**Dependence of the net spin moment per atom of YNb3Mn3Ge6 (P6mm) on biaxial strain in the (0001) plane**

For YNb3Mn3Ge6 (P6mm), the biaxial strain in the (0001) plane is adjusted until the calculated net spin moment per atom lies within 0.003 μB of 0.533 μB. All runs use r2SCAN in the unnamed plane-wave code. Before the calculations reported here, each structure was relaxed using PBEsol. The set of permitted settings is restricted to -1.6, -0.8, 0, +0.8 and +1.6 %.

The search begins at -1.6 %, where the value obtained is 0.518 μB.

With 0 %, the next run gives 0.541 μB. This setting was chosen because the first run, made at the outermost available setting, gave a value below the target, which leaves settings on one side only.

A straight line through the last two runs reaches the target at about -0.56 %. The nearest available setting is -0.8 %, which gives 0.528 μB.

Between the neighbouring settings -0.8 % and 0 % the result passes 0.533 μB, yet both results lie outside the tolerance. The best available setting is -0.8 %, giving 0.528 μB. A linear estimate puts the target at roughly -0.49 %.